**Finding the pressure that gives Li5BrCl4 (I4/mmm) a chosen density**

Runs with PET-OMAD-S in UPET 0.3.1 are used to find the pressure that brings the density of Li5BrCl4 (I4/mmm) to 2.663 g/cm³, within 0.050 g/cm³. Calculations are available only at 0, 4, 8, 12 and 16 GPa.

Starting at 4 GPa, the value is 2.753 g/cm³. The value so far is too high. Since pressure raises the density, the next setting is 0 GPa, which gives 2.500 g/cm³. Between 0 GPa and 4 GPa no further setting exists, although the target of 2.663 g/cm³ falls between their results. Neither is close enough. 4 GPa comes closest, at 2.753 g/cm³, and a straight line through both results reaches the target at roughly 2.6 GPa.